Among 12 crystals that contain lutetium, a crystal with a band gap of 4.0 eV, within 0.2 eV, is sought. Calculations with PW91 in SIESTA are carried out for one candidate after another. All calculations were performed on structures previously relaxed with PBE. The candidates are listed below together with their known mean atomic mass.

```
candidate   structure  mean atomic mass (u)
LuInO3         I4/mcm                  67.6
Lu2MgSe4       spinel                  98.6
LuInCu2       Heusler                 104.2
LaLu2YO6           Pm                  67.4
LaLuY2O6         P3m1                  58.8
LuBiO3         I4/mcm                  86.4
RbLuTeSe         Pmm2                 116.8
SrLu2SnO6         R32                  65.2
LaLu2FeO6        Amm2                  64.1
LuAlO3         I4/mcm                  50.0
LuSc2AlO6          R3                  38.8
CaLu2ZrCu4       R-3m                  91.9
```

Among crystals that contain lutetium, a higher mean atomic mass has mostly been found together with a smaller band gap in earlier results, and the selection was guided accordingly.

The calculation for the first candidate, LuInCu2, yields 0.0 eV. Since the value is too low, a candidate with a lower mean atomic mass is chosen. LuAlO3 (50.0 u) gives 4.0 eV. The target 4.0 eV is thereby met, so this crystal was taken as the one looked for.